The aim here is to find the biaxial strain in the (0001) plane at which the minimum direct gap of GaInAsP (R3m) reaches 0.390 eV within 0.007 eV, using r2SCAN calculations in VASP 6.6.1. Runs are available at 0, +1.2, +2.4 and +3.6 % and at no other settings, which means the setting in question can only be one of these.

The initial run is made at +2.4 % and gives 0.368 eV.

This is too low, and since one run alone does not show which way to go, a second run is made at +1.2 %, giving 0.404 eV. The search ended without a setting inside the tolerance. Between the neighbouring settings +1.2 % and +2.4 %, the results bracket 0.390 eV, yet both miss it by too much. The closest is +1.2 % with 0.404 eV, while linear interpolation places the target near +1.7 %.